This page tracks a search among 14 films with (001) faces. The goal is an ionisation energy of 6.91 eV, give or take 0.10 eV. Candidates are calculated one by one with r2SCAN in the unnamed code. Before these calculations, all structures had been relaxed with PBEsol. Earlier calculations give the band gap of each candidate. The table below lists them.

```
candidate       crystal structure                     film  band gap (eV)
SiGe(001)                    C2/c         11.1 Å, H-capped           1.35
BeInN(001)                   Cmce                    5.0 Å           0.99
Hf2SeO3(001)                    –  10 Å, Se at the surface           2.64
SnO2(001)                  rutile                    8.0 Å           1.12
Ti3O5(001)                   Cmcm                    5.0 Å           1.21
GeTe(001)                  P4/nmm                   17.7 Å           0.48
Zn2Sn2SO5(001)                  –   12 Å, S at the surface           0.65
Hf2SO3(001)                     –   10 Å, S at the surface           3.10
NiWO4(001)                   P2/c                    9.8 Å           1.60
ZnSnO3(001)                     –   12 Å, O at the surface           2.19
HfTiO4(001)                  P2/c                    5.1 Å           3.36
Ge(001)                      Cmcm         19.8 Å, H-capped           0.48
TaInSe2S2(001)             P2_1/c                   12.7 Å           0.38
HfSe2(001)                 P2_1/c                    9.7 Å           1.25
```

Earlier results for films with (001) faces show a trend. Those with a larger band gap mostly have a higher ionisation energy. We use this to guide the choice. The first candidate is GeTe(001). Its ionisation energy comes out as 4.58 eV. The value falls short. ZnSnO3(001) has a larger band gap, namely 2.19 eV. We calculate it and get 8.13 eV. Drawing a straight line through the last two results gives a band gap of about 1.60 eV. We pick NiWO4(001), whose band gap of 1.60 eV is closest. It gives 6.85 eV. The result is close enough to the target. So this crystal is the one we wanted.